### Finding the pressure that gives Si5Ge2 (Cm) the wanted lattice parameter c

For Si5Ge2 (Cm), we search for the pressure that gives a lattice parameter c of 9.482 Å, within 0.005 Å. Each run uses Tersoff in LAMMPS. The workflow accepts only 0, 1, 2 and 3 GPa as settings, so the answer has to come from this list.

At 0 GPa, the first calculation yields 9.518 Å. So far the result is too high. We know that pressure usually shortens the lattice parameters, so the next run uses 1 GPa and gives 9.484 Å. That is within the tolerance, so no further runs are needed.